Which of 11 crystals that contain cobalt has a transverse speed of sound of 2.77 km/s, to within 0.03 km/s? We calculate the transverse speed of sound with MACE-MPA-0 in MACE, one candidate at a time. Earlier calculations have already provided the volume per atom for all candidates. They are collected in the following table.

| candidate | volume per atom (Å³) |
|---|---|
| AlCo2Ni (P-6m2) | 11.61 |
| CoCuAgRh (P1) | 13.98 |
| CoNiIrSi6 (I4mm) | 13.97 |
| Nb3CoAgMo3 (R3) | 16.14 |
| Co2NiIr (P3m1) | 12.12 |
| CrBe2Co (Heusler) | 9.45 |
| CoNi6Pt (P4/mmm) | 11.62 |
| MnFeCoNi (P2/m) | 11.22 |
| Eu3CoO4 (Pm-3m) | 14.95 |
| TiAlCoRh (P4mm) | 13.38 |
| Co2Ni2RuSi10 (R3m) | 13.54 |

A useful guide comes from earlier results for crystals that contain cobalt. Those with a larger volume per atom mostly have a lower transverse speed of sound, so we pick candidates with this in mind. Our first candidate, Co2NiIr, has a transverse speed of sound of 2.92 km/s. Too high, then, and so the next candidate should have a larger volume per atom. We take Co2Ni2RuSi10 (13.54 Å³) and find 2.97 km/s. For Co2Ni2RuSi10, the result went the wrong way despite the rule of thumb. Clearly the volume per atom does not decide everything, and the search goes on. Since we are above the target, we choose a crystal with a larger volume per atom. CoCuAgRh, at 13.98 Å³, gives 2.19 km/s. Too low, then, and so the next candidate should have a smaller volume per atom. We take CoNiIrSi6 (13.97 Å³) and find 2.77 km/s. This is the crystal we were looking for, and the search ends here after four runs.